HfNiSn (half-Heusler): share of Hf replaced by Zr required for a target Young's modulus

The Young's modulus of HfNiSn (half-Heusler) is to be brought to 199.3 GPa (tolerance 0.6 GPa) by varying the share of Hf replaced by Zr. Each run uses PBEsol in VASP 6.6.1. The calculations can be done at 0, 25, 50, 75 and 100 % and at no other settings.

Initial setting 0 %. Result: 211.1 GPa. The starting setting was the end of the available range, and its value was too high. The search can move in one direction only. Next: 25 %, giving 208.0 GPa. From a linear estimate through the last two points, the target lies at about 95 %. The nearest setting available is 100 %, which gives 199.5 GPa. That meets the target 199.3 GPa within tolerance. Search stopped after three runs.